### Adjusting pressure to reach a target lattice parameter c in BaSrZr2O6 (P4/mmm)

Calculations at the rigid-ion Morse level in LAMMPS are used here to find at which pressure the lattice parameter c of BaSrZr2O6 (P4/mmm) equals 8.306 Å, within 0.008 Å. For now, the runs are limited to the settings 0, 3, 6 and 12 GPa.

Starting at 6 GPa, the calculation gives 8.269 Å. Our value at this stage is too low, and pressure usually shortens the lattice parameters. The next setting is therefore 0 GPa, with a result of 8.354 Å. Using a straight line through the two latest results gives about 3.4 GPa, and the run at 3 GPa, the nearest setting, gives 8.310 Å. That is close enough to 8.306 Å, and the search stops after three runs.